A crystal with a lattice parameter a of 7.798 Å, within 0.060 Å, is sought among 12 crystals of space group Fmmm that contain sulfur. One candidate at a time is calculated with r2SCAN in VASP.

The mean atomic mass is available for all candidates and appears in the following table.

```
candidate,mean atomic mass (u)
GaInTeS,86.05
PdPt3S4,102.49
Cs2PtSn2S4,91.84
GaTlTeS,108.44
Rb2Cu3S4,54.42
Mg2SeS,39.91
Al2TeS,53.41
Pb2TeS,143.51
Ga2TeS,74.78
In2TeS,97.32
Rb2Co3S4,52.89
GaAuTeS,106.59
```

Earlier results for crystals of space group Fmmm that contain sulfur show that those with a higher mean atomic mass mostly have a larger lattice parameter a. This guides the choice among the candidates.

The first calculation, for GaTlTeS, gives 7.164 Å. Too low a result calls for a higher mean atomic mass. The candidate Pb2TeS, at 143.51 u, gives 7.775 Å. This value is within the tolerance. The search ends with this crystal, after two runs.